We want the pressure at which Co3NiSi8 (Pm-3m) has a lattice parameter a of 5.255 Å, give or take 0.007 Å. The runs below use PBE in SIESTA 5.4.2. The settings available are 0, 4, 8, 12 and 16 GPa. No other values can be run.

The first run, at 4 GPa, gives 5.350 Å. The value so far is too high. Since pressure usually shortens the lattice parameters, the next setting to try is 12 GPa, and that gives 5.282 Å.

The linear estimate through the last two runs is about 15.2 GPa. Running the nearest setting, 16 GPa, gives 5.251 Å. That is within the tolerance, so the search stops here.